## Solution: tuning the in-plane stress of NaLi3H4 (Pmmm) through the biaxial strain in the (100) plane

Here I determine the biaxial strain in the (100) plane at which NaLi3H4 (Pmmm) reaches an in-plane stress of -1.2 GPa, within 0.2 GPa, by calculation with PBEsol in SIESTA 5.4.2. Only the following settings can be computed: -1.5, -0.75, +0.75 and +1.5 %.

At +1.5 % I obtain 1.3 GPa. +0.75 % is the next setting I try, because the value is too high and more stretching needs more tensile stress. It yields 0.7 GPa.

A linear estimate from the last two runs puts the target at about -1.62 %. I use the nearest setting, -1.5 %, and obtain -1.5 GPa. I choose -0.75 %, which lies between -1.5 % and +0.75 %, because the target lies between their results. This gives -0.7 GPa. The results for -1.5 % and -0.75 % lie on either side of the target of -1.2 GPa, and there is no setting between them. Neither is within the tolerance. The closer one is -1.5 %, with -1.5 GPa. By linear interpolation the target corresponds to about -1.22 %.